Here is how I found the biaxial strain in the (001) plane at which Ba2CuAg3O4 (C2/m) has a minimum direct gap of 1.734 eV, to within 0.009 eV. All runs were done with rev-vdW-DF2 in CP2K. For the structures, I took the ones previously relaxed with r2SCAN. The settings open to us are -1.2, 0, +1.2 and +2.4 %, and no other values can be run.

I started at 0 % and got 1.692 eV. Since the result was too low and one point alone gives no direction, I added a run at +1.2 %, which came out at 1.629 eV. A straight line through the last two runs reaches the target at about -0.8 %, and the nearest setting available is -1.2 %, which gave 1.736 eV. Since this lies within the tolerance, the search was complete after three runs.